The question was at which strain along [1-100] under uniaxial stress the Fermi velocity of Ag (R-3m) would reach 13.183 ×10⁵ m/s, within 0.002 ×10⁵ m/s. Calculations with LDA in FLEUR MaX-R8.1 were used to answer it. Before these calculations, the structures had been relaxed with a different method, r2SCAN. No settings other than -3, -1.5, 0, +1.5 and +3 % could be used for the runs.

At 0 %, the first calculation yielded 13.177 ×10⁵ m/s. As the result lay below the target and the direction was not yet known, a second run was made at −3 %. This gave 13.198 ×10⁵ m/s.

A linear estimate from the last two runs placed the target near −0.9 %. The run was made at the nearest available setting, −1.5 %, and gave 13.183 ×10⁵ m/s. This result met the target of 13.183 ×10⁵ m/s within the tolerance, which ended the search after three runs.